# Finding the thickness of a film with (100) faces that gives Mg4ZnPd (C2/m) a target work function

The task is to find the thickness of a film with (100) faces that gives Mg4ZnPd (C2/m) a work function of 2.58 eV, to within 0.01 eV. The runs use PBEsol in SIESTA. Before these calculations, the crystal structures had been relaxed with PBE. Calculations are available only at the following settings: 5, 10, 15.1 and 20.1 Å.

Starting at 20.1 Å, the run gives 2.55 eV.

Starting at an extreme setting gave a value below the target. The remaining candidates therefore all lie on one side, and 15.1 Å is tried next. The result is 2.58 eV. This lies within the tolerance of the target, so the search ends after two runs.